Finding the biaxial strain in the (0001) plane that gives InBP2 (R3m) the wanted density of states near the Fermi level

The goal is a density of states near the Fermi level of 0.209 states/eV per atom, within 0.008 states/eV per atom, for InBP2 (R3m). The setting to adjust is the biaxial strain in the (0001) plane, and each run uses LDA in CP2K 2026.2. Runs can only be set up at the following settings: -3.6, -2.4, -1.2 and 0 %.

A first calculation at -1.2 % yields 0.157 states/eV per atom.
The value is too low. One run alone does not tell the direction, so we try 0 % next and get 0.103 states/eV per atom.
From a linear estimate based on the last two runs, the target lies near -2.4 %. The closest setting we can use is -2.4 %, giving 0.214 states/eV per atom.
With this, the result is within the tolerance and we stop after three runs.